# Searching crystals of space group I4/mcm that contain tellurium for a given band gap

Which of 11 crystals of space group I4/mcm that contain tellurium has a band gap of 0.428 eV, within 0.070 eV? The band gap is calculated with PBEsol in the unnamed plane-wave code, one candidate at a time.

The volume per atom of the candidates, from earlier calculations, is as follows.

| candidate | volume per atom (Å³) |
|---|---|
| TlBiTe2 | 33.171 |
| InTe | 30.594 |
| LuAgTe2 | 23.507 |
| LuTlTe2 | 32.353 |
| KInTe2 | 33.252 |
| GaTe | 26.286 |
| InTlTe2 | 31.483 |
| KAlTe2 | 31.110 |
| KLuTe2 | 34.624 |
| RbLuTe2 | 36.939 |
| YTlTe2 | 32.330 |

Among crystals of space group I4/mcm that contain tellurium, a larger volume per atom mostly goes with a larger band gap, according to earlier results. We use this to choose the next candidate.

We begin with RbLuTe2. Its band gap comes out as 1.643 eV. Since the value is too high, we choose InTe, whose volume per atom is smaller, at 30.594 Å³. Its result is 0.000 eV. A linear estimate based on the last two results points to a volume per atom of about 32.247 Å³. We take YTlTe2, whose volume per atom of 32.330 Å³ is closest among those left, and get 0.466 eV. This crystal meets the target of 0.428 eV within the tolerance, so it is the one we wanted.